# Control of the biaxial strain in the (110) plane to set the minimum direct gap of Ba2TiSnO6 (P4/mmm)

At which biaxial strain in the (110) plane does Ba2TiSnO6 (P4/mmm) attain a minimum direct gap of 1.95 eV (tolerance 0.01 eV)? This is addressed with LDA calculations performed in VASP. Calculations are available only at the following settings: -3, -2, -1 and 0 %.

At 0 %, the initial calculation yields 2.05 eV. An extreme setting was tried first. Its result was too high, which leaves only the settings on one side of it. Of these, −1 % is run next and gives 2.00 eV. A linear fit to the two most recent results places the target near −2.0 %. At −2 %, the nearest setting available, the result is 1.95 eV. This meets the target of 1.95 eV within tolerance, and the search stops.